The task is to find the biaxial strain in the (11-20) plane at which SiO2 (P3_221) has an in-plane stress of −1.1 GPa, within 0.1 GPa, using PBEsol in VASP 6.6.1. Calculations are available only at -1.5, -0.75, +0.75 and +1.5 %.

At −1.5 %, the first run gives −1.4 GPa.

−0.75 % comes next and gives −0.7 GPa. It was chosen because the value so far is too low and more stretching needs more tensile stress.

The search ends without a match. Settings −1.5 % and −0.75 % are neighbours whose results enclose −1.1 GPa, yet both miss the tolerance. The best available is −1.5 % (−1.4 GPa), and interpolating between the two gives about −1.18 %.